The aim is to find the biaxial strain in the (100) plane at which TiWO5 (Cc) reaches an effective hole mass of 3.19 mₑ, to within 0.01 mₑ. We use PBE+U calculations, run in SIESTA. All calculations start from structures relaxed with PBE. Calculations are only available at the following settings: 0, +0.8, +1.6 and +2.4 %.

At +0.8 %, the first run gives 3.29 mₑ.

That is too high, and one run does not tell us which way to go, so we try a second run at +1.6 %. It gives 3.18 mₑ.

With that, the result is within the tolerance and the search is done.